The task is to find, among 8 crystals that contain zinc, one with an effective electron mass of 0.11 mₑ ± 0.02 mₑ. Candidates are calculated one by one with vdW-DF-C09 in SIESTA 5.4.2. Before these calculations, all crystal structures had been relaxed with PBEsol. The minimum direct gap of each candidate is known from earlier calculations. The table lists it.

```
candidate	structure	minimum direct gap (eV)
ZnGeSn2O6	R3	2.2
MgZnSn2O6	R3	2.1
La2TiZnO6	Fm-3m	2.8
ZnGeN2	R-3m	1.0
ZnCdSe2	P6_3mc	0.8
ZnPbSb4O12	P-31m	2.1
Zn2CdHgTe4	R3m	0.4
ZnS	P6_3mc	2.4
```

Among crystals that contain zinc, those with a larger minimum direct gap mostly have a larger effective electron mass. Earlier results show this. The search uses it. First comes La2TiZnO6, with an effective electron mass of 0.60 mₑ. This is above the target. A candidate with a smaller minimum direct gap is needed, and ZnCdSe2 (0.8 eV) is chosen. It gives 0.08 mₑ. Joining the last two results with a straight line gives a target minimum direct gap of about 0.9 eV. Next is ZnGeN2, the closest left at 1.0 eV. It gives 0.41 mₑ. After three runs, the search stops here. The wanted crystal should have a minimum direct gap from 0.8 eV to 1.0 eV. This follows from the results so far and the search rule. No remaining candidate lies in that window. The closest result was for ZnCdSe2, with 0.08 mₑ.